## Finding the biaxial strain in the (001) plane that gives SiGeSn2O8 (Pm) the wanted in-plane stress

The question is at which biaxial strain in the (001) plane the in-plane stress of SiGeSn2O8 (Pm) reaches 5.633 GPa, within 1.000 GPa. I answer it with rigid-ion Morse calculations in LAMMPS. For this check, calculations are possible at -3, -1.5, +1.5 and +3 % only, and I cannot add intermediate settings.

At −3 % the result is −12.279 GPa. The value so far is too low. Since more stretching needs more tensile stress, I moved to −1.5 %, which gave −5.902 GPa.

A linear estimate from the last two points puts the target near +1.2 %. I ran the closest setting, +1.5 %, and got 5.315 GPa. This is close enough to the target of 5.633 GPa, and the search ends after three runs.